### Setting the effective hole mass of AlGaIn4Te3Se3 (single layer) by biaxial strain in its plane

For AlGaIn4Te3Se3 (single layer), the biaxial strain in its plane is varied until the effective hole mass equals 2.26 mₑ within 0.05 mₑ. Each run is an r2SCAN calculation in GPAW. The set of permitted settings is -0.75, 0, +0.75 and +1.5 %. Runs outside this set are not possible.

The first run, at +0.75 %, gives 2.55 mₑ. The value is too high, and the direction of change is not yet known. A second run at +1.5 % gives 2.27 mₑ. The target of 2.26 mₑ is met within tolerance, and the search stops here.